## Identifying a crystal with a specified effective hole mass among crystals of three elements

Which of 11 crystals of three elements has an effective hole mass of 0.50 mₑ, to within 0.03 mₑ? To answer this, candidates are calculated one after another with MVS, using VASP 6.6.1. Before the present calculations, r2SCAN had been used to relax the crystal structures.

For each candidate, the band gap has been determined in earlier calculations. These values are as follows.

| candidate | structure | band gap (eV) |
|---|---|---|
| NbRhSi | half-Heusler | 0.7 |
| LiGaS2 | I-42d | 4.2 |
| NbRhGe | half-Heusler | 0.8 |
| Mg2TeSe | R-3m | 1.5 |
| ScInN2 | I4_1/amd | 2.3 |
| Sr3PbO4 | Pm-3m | 1.6 |
| NbRhPb | half-Heusler | 0.9 |
| NaGaS2 | I-42d | 4.0 |
| MgCdO2 | I-42d | 1.9 |
| ZrSi3C4 | Amm2 | 1.2 |
| ScAlO3 | R3c | 5.4 |

The choice among the candidates draws on earlier results for crystals of three elements, in which those with a larger band gap mostly also have a larger effective hole mass.

The first candidate is NbRhGe, whose effective hole mass comes out as 0.43 mₑ. The result lies below the target. Accordingly, ZrSi3C4 was selected, whose band gap of 1.2 eV is larger. Its calculation yielded 1.27 mₑ. A straight line through the last two results places the target at a band gap of about 0.8 eV. Of the remaining candidates, NbRhPb comes nearest, at 0.9 eV, and it gave 0.45 mₑ. The search is complete, and it has not produced a match. Taking the results to date and the guiding rule into account, the band gap of the wanted crystal should be between 0.9 eV and 1.2 eV. The untried candidates do not include any with a value in that interval. The closest result obtained was 0.45 mₑ, for NbRhPb.